Calculations with EAM in LAMMPS 22 Jul 2025 are run on one candidate at a time to find which of 12 crystals of three elements has a density of 10.447 g/cm³, within 0.300 g/cm³. Each candidate's mean atomic mass is known in advance:

```
candidate          mean atomic mass (u)
Fe3Co2Ni7 (Pmm2)                     58
Co2Pd5Pt (Pm)                       106
Fe2NiCu (P4/mmm)                     58
Ta2W4Mo (R-3m)                      170
CuAgPd2 (C2/m)                       96
FeNi2Pt (R-3m)                       92
Co3Ni2Pd5 (P3m1)                     83
Ag5AuPt6 (I4/mmm)                   159
CoCu2Pt3 (P3m1)                     129
ZrTaCu2 (P4mm)                      100
Co10NiAg (P3m1)                      63
ZrPd6Mo (Pmm2)                      103
```

Among crystals of three elements, a higher mean atomic mass has mostly gone with a higher density in earlier results. The choice follows this.

First comes Ag5AuPt6. Its density is 16.717 g/cm³. As the value is above the target, Co3Ni2Pd5 is chosen next for its lower mean atomic mass of 83 u. It yields 10.421 g/cm³. The result is close enough to the target, and the search among crystals stops here.